**Locating a prescribed mean nearest-neighbour distance among crystals that contain rhenium**

Which of 11 crystals that contain rhenium has a mean nearest-neighbour distance of 2.427 Å, to within 0.006 Å? To answer this, candidates are calculated one after another with r2SCAN+D3(BJ), using VASP.

For all candidates the mean atomic mass is available in advance. The values are as follows.

| candidate | mean atomic mass (u) |
|---|---|
| VReMo2S8 (Pmm2) | 57 |
| NbReMo2S8 (Pmm2) | 61 |
| ReMo3Se4S4 (Pm) | 77 |
| ReSeS (P-6m2) | 99 |
| TaReMo2S8 (P2/m) | 68 |
| Ta2ReMoS8 (Cm) | 75 |
| Re4Te3Se5 (P3m1) | 127 |
| ReW3Te4S4 (Pm) | 115 |
| ReW3Se4S4 (P3m1) | 98 |
| TiReS4 (P-3m1) | 60 |
| ReTeS (P-6m2) | 115 |

For crystals that contain rhenium, a higher mean atomic mass has mostly been accompanied by a larger mean nearest-neighbour distance in earlier results. This relation is used to direct the search.

The first candidate is Re4Te3Se5, whose mean nearest-neighbour distance comes out as 2.556 Å.

The last result is too high, so a crystal with a lower mean atomic mass was taken next: ReMo3Se4S4, with a mean atomic mass of 77 u. It gave 2.430 Å.

As this agrees with the target of 2.427 Å, the crystal in question is the one sought, found after two runs.